Matching a wanted formation energy among crystals that contain aluminium

There are 9 crystals that contain aluminium to choose from. We want one with a formation energy of -1.148 eV/atom, give or take 0.010 eV/atom. Each candidate is calculated in turn with PET-OMat-S in UPET. Past calculations have worked out the mean nearest-neighbour distance for each of these crystals. The table below collects them.

| candidate | structure | mean nearest-neighbour distance (Å) |
|---|---|---|
| Nb2AlC | P6_3/mmc | 2.365 |
| TiAl2Co2W | C222_1 | 2.506 |
| HfTaAl3C4 | P-6m2 | 2.080 |
| AlAg5 | P-62m | 2.871 |
| AlGa4In7As12 | P1 | 2.547 |
| AlIn6As5P2 | Cm | 2.574 |
| MnAl5Co2CuPt | Pm | 2.509 |
| AlGaIn2As4 | Pm | 2.536 |
| Al2GaN3 | P3m1 | 1.912 |

Among crystals that contain aluminium, a larger mean nearest-neighbour distance mostly goes with a higher formation energy, according to earlier results. The search uses this to pick the next candidate. We start with AlAg5. The result is -0.054 eV/atom. That is too high. So the next crystal should have a smaller mean nearest-neighbour distance. We pick Al2GaN3, with 1.912 Å. It gives -1.145 eV/atom. This is the crystal the search was looking for.